This entry documents a search among 11 crystals that contain indium for a minimum direct gap of 3.3 eV (tolerance 0.1 eV), evaluating candidates individually with LAK in VASP 6.6.1. All calculations start from structures previously relaxed with PBE+D3(BJ).

The candidates and their known mean atomic mass are as follows.

```
candidate   structure  mean atomic mass (u)
In4Te2SeS        P3m1                 103.2
TaInCl8            P2                  57.9
In4TeSeS2        P3m1                  91.2
InSe              R3m                  96.9
InBiTeSe2         R3m                 121.9
InSbTeSe2         R3m                 104.4
Ga3InTe4         P3m1                 104.3
Ga3InSe4         P3m1                  80.0
KYTaInO6         P4mm                  52.0
LiInNCl           R3m                  42.8
GaIn3TeSe3         Cm                  97.3
```

In earlier results for crystals that contain indium, the minimum direct gap was mostly smaller when the mean atomic mass was higher. This tendency is used to select among the candidates. The first candidate is InBiTeSe2, with a minimum direct gap of 0.9 eV. Since the result is below target, KYTaInO6 is chosen for its lower mean atomic mass of 52.0 u. It gives 3.4 eV. The result is close enough to 3.3 eV, so this is the crystal that was looked for. The search took two runs.